Finding the pressure that gives AlBN2 (Amm2) a chosen mean nearest-neighbour distance

Using MACE-MPA-0+D3(BJ) in MACE 0.3.16, we look for the pressure at which AlBN2 (Amm2) reaches a mean nearest-neighbour distance of 1.5514 Å, allowing a deviation of 0.0005 Å. We cannot choose the setting freely, because runs are possible only at 0, 2, 4 and 6 GPa.

At 0 GPa, the starting point, the result is 1.5581 Å. Our current result is too high. We know from physics that pressure usually brings the atoms closer together. This points to 2 GPa as the next setting, and the calculation gives 1.5545 Å.

A straight line through the last two runs reaches the target at about 3.7 GPa. The nearest setting available is 4 GPa, which gives 1.5514 Å. The result therefore meets the target of 1.5514 Å within the tolerance, and we end the search.